# Matching a target shear modulus within crystals that contain nitrogen

Among 12 crystals that contain nitrogen, we look for one with a shear modulus of 135.96 GPa within 5.00 GPa, calculating candidates one at a time with PET-OMAD-S in UPET.

The formation energy of each candidate, known from earlier calculations, is listed below.

```
candidate    structure  formation energy (eV/atom)
Sc6In2CN         Fm-3m                     -1.0036
TiVCN           P4/mmm                     -1.1269
Zr3Hf5C2N6          Pm                     -1.7462
Sc4AlN5           I4/m                     -1.8824
Ga4InN5            R3m                     -0.4407
Zr2VN3           P-3m1                     -1.6450
Ga3In3As2N4       P3m1                     -0.0548
YScN2              R3m                     -1.6178
Hf4CN3           Pm-3m                     -1.7562
CaMg2PN         P4/mmm                     -0.8839
ZrHfN2            Pmmn                     -1.9288
Y2Sc4AlN7         C2/m                     -1.8139
```

Among crystals that contain nitrogen, a higher formation energy has mostly gone with a lower shear modulus in earlier results. The choice is guided by this.

Zr2VN3 comes first and gives 122.03 GPa. Since the result is too low, we turn to a lower formation energy and take Y2Sc4AlN7 (-1.8139 eV/atom). It gives 133.04 GPa. This is the crystal sought, and the search ends.